The aim is to find the biaxial strain in the (001) plane that brings the density of In4As2PN (Cm) to 5.59 g/cm³, to within 0.01 g/cm³. Calculations use PET-OMAD-S in UPET 0.3.1. Any run has to use one of 0, +0.8, +1.6 and +2.4 %.

Starting at 0 %, the calculation yields 5.68 g/cm³.

So far the result is too high. Given that stretching a crystal usually lowers its density, +1.6 % is the natural next step, and it gives 5.59 g/cm³. The target of 5.59 g/cm³ is thus met within the tolerance after two runs.